Which biaxial strain in the (100) plane brings the volume per atom of TaPO5 (C2/c) to 12.057 Å³? We accept results within 0.040 Å³. Each run is done with VASP at the PBEsol level. Only the settings -3.6, -2.4, -1.2 and 0 % are available for runs.

The first run, at 0 %, gives 12.916 Å³. So far the result is too high. From physics, stretching a crystal usually gives it more volume. The next setting is chosen on the side this points to. -2.4 % gives 12.360 Å³.

The last two runs suggest, by a straight line, a setting of about -3.7 %. The closest we can use is -3.6 %. It gives 12.080 Å³. That is within the tolerance of the target. The search ends here.